# Finding the right strain along [010] under uniaxial stress for a chosen volume per atom in FePd2Pt (Pmmm)

At which strain along [010] under uniaxial stress does the volume per atom of FePd2Pt (Pmmm) reach 14.696 Å³, to within 0.010 Å³? Calculations with SevenNet-l3i5 in SevenNet 0.13.0 can answer that. The calculations can only be run at a fixed set of settings: -1.6, -0.8, 0, +0.8 and +1.6 %.

At +1.6 %, the starting point, the result is 14.743 Å³. It is well established that stretching a crystal usually gives it more volume. Given that the current value is too high, +0.8 % is the natural next choice, and it yields 14.691 Å³.

That meets the target within the tolerance, so no further runs are needed. Strictly, interpolation between the runs suggests 14.696 Å³ is hit at about +0.877 %.